### Tuning the band gap of Ta2Cd2O7 (Fd-3m) by shear strain between [001] and [110]

This search seeks the shear strain between [001] and [110] for which Ta2Cd2O7 (Fd-3m) has a band gap of 1.97 eV, with a tolerance of 0.01 eV. Each run is a PBEsol calculation performed in VASP 6.6.1. Calculations are available only at the following settings: 0, +2.25, +4.5 and +6.75 %.

The search begins at 0 %, where the result is 2.00 eV. The initial calculation was made at an extreme setting and produced a value above the target. This leaves only settings on one side, and the search proceeds to +2.25 %, for which the result is 1.97 eV. This value satisfies the tolerance, and the search therefore ends.